Searching crystals of space group P-4m2 for a target longitudinal speed of sound

Among 15 crystals of space group P-4m2, the one with a longitudinal speed of sound of 3.82 km/s, within 0.10 km/s, is sought. The longitudinal speed of sound is calculated for one candidate at a time, with r2SCAN in GPAW 26.7.0.

For each candidate, the mean atomic mass is known in advance. The values are as follows.

| candidate | mean atomic mass (u) |
|---|---|
| GaAgTe2 | 108.2 |
| Al4As3P | 45.5 |
| Ga3CuAs2Se2 | 72.6 |
| TlCuTe2 | 130.8 |
| MgZn3Se4 | 67.0 |
| Ga2SbP | 73.0 |
| MnBeSe2 | 55.5 |
| B2SbAs | 54.6 |
| GaAgSe2 | 83.9 |
| B2AsP | 31.9 |
| HgZnTe2 | 130.3 |
| Li2Mg2BiAs | 57.7 |
| Ge3C | 57.5 |
| LiGa3As2Se2 | 65.5 |
| Ga2AsP | 61.3 |

Earlier results are available for crystals of space group P-4m2. They show that those with a higher mean atomic mass mostly have a lower longitudinal speed of sound, and the candidates are chosen accordingly.

The search begins with Ga2SbP. It gives 5.03 km/s. The value is too high. The next candidate, GaAgTe2, has a higher mean atomic mass (108.2 u). For it, 3.45 km/s is obtained. The value is too low. The next candidate, GaAgSe2, has a lower mean atomic mass (83.9 u). For it, 3.84 km/s is obtained. The target of 3.82 km/s is met by this crystal. The search stops here.